### Screening crystals that contain sulfur by maximum zone-centre phonon frequency without LO shift

Which of 12 crystals that contain sulfur has a maximum zone-centre phonon frequency without LO shift of 506.1 cm⁻¹, within 10.0 cm⁻¹? We calculate the maximum zone-centre phonon frequency without LO shift for one candidate at a time, with PBE+D3(BJ) in VASP 6.6.1. From earlier calculations we already know the mean nearest-neighbour distance for each candidate:

```
candidate          mean nearest-neighbour distance (Å)
NbSnS4 (P-6m2)                                   2.537
CdSnS2 (Cm)                                      2.566
W2SeS3 (P3m1)                                    2.430
ScBiTe2S (R3m)                                   2.845
MnS2 (P-1)                                       2.212
GaS (R3m)                                        2.341
Cu2WS4 (P-42m)                                   2.261
CdS (zinc blende)                                2.539
La4Te3S3 (R3m)                                   3.006
Hf3Se2S4 (P-3m1)                                 2.565
Pd3P2S8 (P-3m1)                                  2.111
LiBiSO (P4/nmm)                                  2.359
```

For crystals that contain sulfur, earlier results suggest that the maximum zone-centre phonon frequency without LO shift is mostly lower when the mean nearest-neighbour distance is larger. We let this guide the search. The first candidate is La4Te3S3, with a maximum zone-centre phonon frequency without LO shift of 243.2 cm⁻¹. Too low. We pick a crystal with a smaller mean nearest-neighbour distance, NbSnS4 (2.537 Å), and get 366.6 cm⁻¹. Since the value is too low, the next candidate has a smaller mean nearest-neighbour distance: Cu2WS4 with 2.261 Å, giving 449.7 cm⁻¹. The result is below the target, so we move to a smaller mean nearest-neighbour distance. The crystal Pd3P2S8, at 2.111 Å, gives 700.6 cm⁻¹. A straight line through the last two results puts the target at a mean nearest-neighbour distance of about 2.227 Å. Of the crystals left, MnS2 (2.212 Å) comes nearest, and it gives 506.9 cm⁻¹. This crystal meets the target within the tolerance, and the search ends after five runs.